Selecting from barium-doped crystals by change in volume per atom

Calculations with PBEsol in VASP 6.6.1 are run on 17 barium-doped crystals in turn. The aim is a change in volume per atom of 1.502 %. The tolerance is 0.300 %. Earlier calculations provide the starting data. The table lists the distance to the site's neighbours for each candidate.

| candidate | crystal structure | defect | mean distance to neighbours (Å) |
|---|---|---|---|
| KMgP | P4/nmm | Ba-doped, cell of 24 atoms | 3.5446 |
| NaLiNb2O6 | R3 | Ba-doped, cell of 40 atoms | 2.6523 |
| KBrO4 | I4_1/a | Ba-doped, cell of 24 atoms | 2.7759 |
| LaAlTe3 | I-4m2 | Ba-doped, cell of 25 atoms | 3.3220 |
| KLaSiS4 | P2_1/m | Ba-doped, cell of 28 atoms | 3.1207 |
| La2TiZnO6 | R-3 | Ba-doped, cell of 30 atoms | 2.6449 |
| La2BiO2 | I4/mmm | Ba-doped, cell of 25 atoms | 2.5860 |
| Rb2ZnNiCl6 | P-3m1 | Ba-doped, cell of 30 atoms | 3.4083 |
| LaMg2TaO6 | R-3 | Ba-doped, cell of 40 atoms | 2.5993 |
| KCl | rock salt | Ba-doped, cell of 32 atoms | 3.0520 |
| CsRb3H4 | Pm-3m | Ba-doped, cell of 32 atoms | 2.7149 |
| SrNb3O6 | R3m | Ba-doped, cell of 70 atoms | 2.6746 |
| NaF | rock salt | Ba-doped, cell of 32 atoms | 2.5115 |
| Rb2PdCl6 | Fm-3m | Ba-doped, cell of 36 atoms | 3.3339 |
| LaCeRu4 | F-43m | Ba-doped, cell of 24 atoms | 3.2578 |
| K2MoO4 | C2/m | Ba-doped, cell of 28 atoms | 2.7121 |
| KLaTi2O6 | P4/mmm | Ba-doped, cell of 40 atoms | 2.7599 |

The choice of candidates is guided by earlier results for barium-doped crystals. In these, the change in volume per atom is mostly smaller when the distance to the site's neighbours is larger.

Ba-doped K2MoO4 is calculated first. It gives 0.209 %.

This result is too low. The next candidate therefore has a smaller distance to the site's neighbours. It is Ba-doped La2BiO2, with a distance to the site's neighbours of 2.5860 Å. Its result is 3.748 %.

A linear estimate from the last two results points to a distance to the site's neighbours of about 2.6660 Å. The closest remaining candidate is Ba-doped SrNb3O6, with 2.6746 Å. Its result is 0.355 %.

A straight line through the last two results puts the target at a distance to the site's neighbours of about 2.6446 Å. Among the remaining candidates, Ba-doped La2TiZnO6 comes nearest, at 2.6449 Å. It gives 0.815 %.

The result lies below the target. The search moves to a smaller distance to the site's neighbours. The next candidate is Ba-doped LaMg2TaO6, with 2.5993 Å. It yields 1.667 %.

This crystal is the one that was looked for. The search ends here.